**GeSn3O4 (Cm): the strain along [001] under uniaxial stress needed for a target minimum direct gap**

Calculations with HSE06@PBE in GPAW determine at which strain along [001] under uniaxial stress the minimum direct gap of GeSn3O4 (Cm) reaches 2.358 eV, to within 0.006 eV. Before these calculations, all structures had been relaxed with rev-vdW-DF2. No setting other than -1, 0, +1 and +2 % can be run.

A first calculation at 0 % returns 2.283 eV.

One run cannot show the direction for a value below the target. A run at -1 % is added and gives 2.240 eV.

A straight line through the last two runs reaches the target at about +1.7 %. The nearest available setting, +2 %, gives 2.361 eV.

This matches the target within the tolerance. The search ends here, after three runs.